For InAlN2 (R3m), the strain along [0001] under uniaxial stress is varied until the band gap comes to 0.44 eV, within 0.01 eV. The calculations use PBE in VASP. Only the settings -1.6, -0.8, 0, +0.8 and +1.6 % are available for runs.

The first run, at 0 %, gives 0.50 eV.
The value is too high, and a single point gives no direction. A second run at -0.8 % gives 0.55 eV.
The last two results, joined by a straight line, reach the target at about +0.96 %. At +0.8 %, the nearest available setting, the result is 0.44 eV.
This is within the tolerance, and the search ends after three runs.